For Hf2SeS3 (P3m1), a density of 7.2 g/cm³ is wanted, within 0.1 g/cm³. The pressure that gives it is found from PBE+D3(BJ) calculations in VASP 6.6.1. Calculations can be carried out at 0, 2, 4 and 8 GPa, and at no other settings.

At 0 GPa, a first value of 6.6 g/cm³ is obtained. 2 GPa is chosen next. The reason is that the current value is too low and pressure raises the density. The run at 2 GPa gives 7.0 g/cm³. The last step went the right way, but not far enough. So 8 GPa is tried, further on. It gives 7.6 g/cm³. A straight line through the last two results points to about 4.0 GPa. The closest available setting, 4 GPa, gives 7.2 g/cm³. With this, the tolerance is met after four runs. No further runs are made.